We searched for the share of Cu replaced by Pt at which Cu (fcc) had a Debye temperature of 303.83 K, allowing a deviation of 6.00 K. All runs used MACE-MPA-0 in MACE 0.3.16. We restricted ourselves to 0, 25, 50, 75 and 100 %, because no calculations could be carried out at any other setting.

We began with a run at 50 %, which gave 279.67 K.

We were below the target and did not yet know the direction, so we tested 25 %. The result was 306.45 K. This met the target of 303.83 K within the tolerance, so we stopped.